## Finding the shear strain between [100] and [001] at which Al3CoNi2 (P4/mmm) reaches a target mean nearest-neighbour distance

Using VASP with PBEsol, we search for the shear strain between [100] and [001] that gives Al3CoNi2 (P4/mmm) a mean nearest-neighbour distance of 2.41 Å, accepting any result within 0.01 Å of this value. Within the present set of calculations, the setting can take only the values 0, +2.25, +4.5 and +6.75 %, and values in between are not accessible.

Starting at 0 %, we obtain 2.46 Å. The extreme setting used in the first run produced a value that was too high, which leaves only one side of the range open. The run with +2.25 % follows and gives 2.45 Å.

Moving on in the same direction, as the last step did not go far enough, we calculate at +6.75 % and obtain 2.41 Å. Since this falls inside the tolerance, the search ends, after three runs in total.